At which biaxial strain in the (0001) plane does the lattice thermal conductivity at 300 K of InAgO2 (R-3m) reach 13.2 W/(m K), within 0.2 W/(m K)? Calculations with PET-MAD-S 1.6 in UPET 0.3.1 answer this. Calculations are available only at 0, +1.2, +2.4 and +3.6 %.

Starting at +3.6 %, the value is 11.2 W/(m K).

Too low at the end of the range: the first run leaves only one side to search. Running +1.2 % next gives 13.3 W/(m K).

This meets the target of 13.2 W/(m K) within the tolerance after two runs.